**Finding the strain along [0001] under uniaxial stress at which ScInN2 (R-3m) has the desired density**

The aim is to find the strain along [0001] under uniaxial stress at which the density of ScInN2 (R-3m) comes to 6.467 g/cm³, within 0.009 g/cm³. Calculations with MACE-MPA-0 in MACE are used for this. Only the settings -4.5, -3, -1.5 and 0 % are available for runs.

A first run is made at 0 %. It gives 6.405 g/cm³. It is known that stretching a crystal usually lowers its density. With the current value too low, this points to -1.5 % as the next setting, which gives 6.470 g/cm³. The target is 6.467 g/cm³, and this result falls within the tolerance. The search ends after two runs. Interpolating between the runs gives about -1.43 % for a value of exactly 6.467 g/cm³.